The goal is a crystal with a mean nearest-neighbour distance of 2.423 Å, within 0.020 Å. The candidates are 11 crystals of four elements. We compute them one after another with WC in GPAW 26.7.0.

The following table gives the known mean atomic mass for all candidates.

```
candidate            mean atomic mass (u)
ZrCo6Si4Ge2 (P3m1)                   54.0
AlGaSbAs (P3m1)                      73.3
TiAl2CoNi2 (P3m1)                    46.4
ZnAl4CdO8 (F-43m)                    29.6
AgAu2PSe4 (I-42m)                   106.1
CdCu2SiSe4 (I-42m)                   72.9
BeSnSeS (P3m1)                       59.7
AlGaPN (I2_12_12_1)                  35.4
ZnCdHgSe3 (Imm2)                    102.5
AlGaAsP (P3m1)                       50.7
ZnCdSn2Sb4 (I-4)                    112.8
```

In earlier results for crystals of four elements, a higher mean atomic mass usually accompanies a larger mean nearest-neighbour distance. Candidates are chosen with this in mind. We compute ZnAl4CdO8 first and obtain 1.943 Å. The result is too low. We therefore pick a crystal with a higher mean atomic mass: ZnCdHgSe3, at 102.5 u. It gives 2.549 Å. This exceeds the target. The next candidate has a lower mean atomic mass. We choose AlGaSbAs, with 73.3 u, which yields 2.516 Å. Since the value is above the target, we try BeSnSeS, with a lower mean atomic mass of 59.7 u. This gives 2.366 Å. We draw a straight line through the last two results. It places the target near a mean atomic mass of 64.9 u. The nearest remaining candidate, CdCu2SiSe4 at 72.9 u, gives 2.376 Å. The search ends without a match. The results so far and the search rule place the wanted crystal at a mean atomic mass between 72.9 u and 73.3 u. No untried candidate has a mean atomic mass in that range. The closest result was that of CdCu2SiSe4, at 2.376 Å.